Search for a maximum atomic spin moment target among crystals that contain titanium

Target: maximum atomic spin moment = 0.159 μB ± 0.030 μB. Candidates: 10 crystals that contain titanium. Method: r2SCAN in the unnamed code, one candidate per run. The atomic positions and cell shapes come from an earlier relaxation with PBE.

The table lists the density of states at the Fermi level of each candidate as obtained in earlier calculations.

```
candidate           DOS at the Fermi level (states/eV per atom)
Ba2TiRuO6 (Fm-3m)                                          0.22
Ti2GaCuO6 (P4/mmm)                                         0.51
Sr2TiRuO6 (I4/m)                                           0.22
TiRuPb2O6 (I4/m)                                           0.25
Lu2ScTiO6 (I4/m)                                           0.44
TiRuPb2O6 (Fm-3m)                                          0.24
Ca2TiRuO6 (I4/m)                                           0.25
Y2ScTiO6 (I4/m)                                            0.41
La2ScTiO6 (I4/m)                                           0.38
Ca2TiRuO6 (Fm-3m)                                          0.21
```

In earlier results for crystals that contain titanium, the maximum atomic spin moment mostly falls as the density of states at the Fermi level rises: a higher density of states at the Fermi level goes with a smaller maximum atomic spin moment. The candidates are chosen accordingly.

Run 1: Ca2TiRuO6 (Fm-3m), 1.126 μB. Since the value lies above the target, Ti2GaCuO6 is chosen for its higher density of states at the Fermi level of 0.51 states/eV per atom. It yields 0.155 μB. This crystal is the one sought, and the search ends after two runs.